At which pressure does the band gap of MgSe (wurtzite) come to 2.81 eV, within 0.02 eV? We settle this by calculations with LDA in Quantum ESPRESSO. Calculations are available only at the following settings: 0, 1.5, 3, 4.5 and 6 GPa.

Starting at 0 GPa, the result is 2.54 eV.

The opening run was placed at the edge of the range of settings. Its result fell short of the target, which leaves only the settings on one side to explore. Moving to 1.5 GPa gives 2.65 eV.

The last two runs, joined by a straight line, suggest about 3.7 GPa. We therefore try 3 GPa, the nearest available setting, which gives 2.75 eV.

A linear estimate from the last two points puts the target near 3.9 GPa, so we run at 4.5 GPa, the closest setting, and obtain 2.85 eV.

Neither 3 GPa nor 4.5 GPa gives a result within the tolerance, although the target of 2.81 eV lies between their results. Since they are neighbouring settings, there is nothing left to try. We report 4.5 GPa as the closest, with 2.85 eV, and note that a straight line between the two results reaches the target near 3.9 GPa.